Finding the share of Ga replaced by In at which GaP (zinc blende) reaches the wanted lattice parameter a

Goal: the share of Ga replaced by In at which the lattice parameter a of GaP (zinc blende) reaches 5.6006 Å, within 0.0200 Å. Calculations with PBEsol in VASP answer this. At present, runs can be done only at 0, 25, 50, 75 and 100 %.

Starting at 0 % gives 5.4356 Å. Result of the first run: too low, at the end of the range of settings. The search therefore continues on the one remaining side, with 25 %, which gives 5.5472 Å.

The last step moved toward the target without reaching it. At 75 %, further on, the result is 5.7674 Å. The target lies between the results at 25 % and 75 %, so the next run is at 50 %, between them. It gives 5.6571 Å. Outcome: no suitable setting. The results for the neighbours 25 % and 50 % enclose 5.6006 Å, both outside the tolerance. 25 % is closest, giving 5.5472 Å. The line through both results meets the target at roughly 37 %.